**MnAu2Sn (Heusler): transverse strain against strain along [111] under uniaxial stress**

This run series determines the strain along [111] under uniaxial stress at which the transverse strain of MnAu2Sn (Heusler) reaches -0.267 %, within 0.050 %. Each run is an MS2 calculation in GPAW. Runs are possible only at the following settings: -1.5, -0.75, +0.75 and +1.5 %.

The first run is at -1.5 %. It gives 0.532 %. The current value is too high. It is known that a crystal that is stretched in one direction usually shrinks across it. The search therefore moves to -0.75 %, which gives 0.267 %. Fitting a straight line to the last two runs gives an estimate of +0.76 %. The run is made at +0.75 %, the nearest available setting. The result is -0.271 %. The result is close enough to the target. The search finishes after three runs.